# A search over the share of Ge replaced by Sn for a target mean nearest-neighbour distance of GeSe2 (I-42d)

For GeSe2 (I-42d), the mean nearest-neighbour distance depends on the share of Ge replaced by Sn. The aim is a mean nearest-neighbour distance of 2.4757 Å, within 0.0090 Å. We calculate it with PBEsol in VASP. Only the settings 0, 25, 50, 75 and 100 % can be computed. Values between them are not available.

The search starts at 0 %, which gives 2.3765 Å. The value from the first run is too low. That run used the outermost setting, so nothing lies further in that direction. We therefore turn to 25 %, and obtain 2.3876 Å. The last step went the right way, but not far enough. The next run is at 50 %, further on. It gives 2.4020 Å.

This moved toward the target but stopped short. A run further along, at 100 %, gives 2.5521 Å. On a linear estimate, the target lies at about 75 %. The nearest setting we can use is 75 %. There the value is 2.4754 Å. The target of 2.4757 Å is thus met. The search required five runs.